The question is which of 9 crystals that contain calcium has a volume per atom of 29.9 Å³. A tolerance of 0.8 Å³ is allowed. Each candidate is calculated one at a time with r2SCAN in the unnamed code. The following table shows the mean atomic mass for each candidate. These values are known in advance.

```
candidate   structure  mean atomic mass (u)
CaHF2            R-3m                  19.8
CaCdF4           R-3m                  38.1
SrCaCl3          P4mm                  46.8
CaPb3      Cu3Au type                 165.4
CaO              P4mm                  28.0
CaPb           P4/mmm                 123.6
Ca2F           P6/mmm                  33.1
CaO               R3m                  28.0
BaCaS2         P4/mmm                  60.4
```

The choice rests on earlier results for crystals that contain calcium. There, a higher mean atomic mass mostly comes with a larger volume per atom.

We start with CaHF2. The result is 14.0 Å³. Too low. The next candidate needs a higher mean atomic mass. We take CaPb, at 123.6 u. The result is 29.4 Å³. This matches the target of 29.9 Å³. The crystal sought is found after two runs.